## Finding the biaxial strain in the (001) plane that gives Ta3Nb2C5 (C2/m) a set volume per atom

At which biaxial strain in the (001) plane does the volume per atom of Ta3Nb2C5 (C2/m) come to 11.053 Å³, within 0.040 Å³? We find out with PBE in VASP. Our data set gives results at -2.4, -1.2, 0, +1.2 and +2.4 % only.

The search starts at 0 %, with a result of 11.246 Å³. Our current result is too high. Because stretching a crystal usually gives it more volume, we choose −2.4 % next. That run gives 10.861 Å³. Fit a straight line to the last two points. It predicts the target at about −1.2 %. At −1.2 %, the nearest setting, we obtain 11.052 Å³. This lies within the tolerance of the target, so the search ends.